**Search over share of Sn replaced by Ge for a target density in Si2SnC (R3m)**

We look for the share of Sn replaced by Ge that gives Si2SnC (R3m) a density of 4.2 g/cm³, to within 0.1 g/cm³, using PBE in the unnamed plane-wave code. The setup allows runs at 0, 33.3, 66.7 and 100 % and at no other settings.

At 33.3 % the calculation returns 4.0 g/cm³. That is too low, and one run does not show which way to go. A second run at 100 % gives 3.6 g/cm³. After a step the wrong way, we try the other side at 0 %, which gives 4.2 g/cm³. The result falls within the tolerance, and the search ends.